At which biaxial strain in the (0001) plane does the strain normal to the plane of ZrWMo2N4 (P-3m1) come to -1.20 %, within 0.10 %? Runs with PBE in Quantum ESPRESSO were made to find out. No runs were possible between or beyond the listed settings, which were -2.4, -1.2, +1.2 and +2.4 %.

The search began at +1.2 %, which gave -0.62 %.

Because a crystal that is stretched in a plane usually gets thinner across it and the value so far was too high, the setting +2.4 % was tried next. It gave -1.26 %.

The result fell within the tolerance, and no further runs were needed.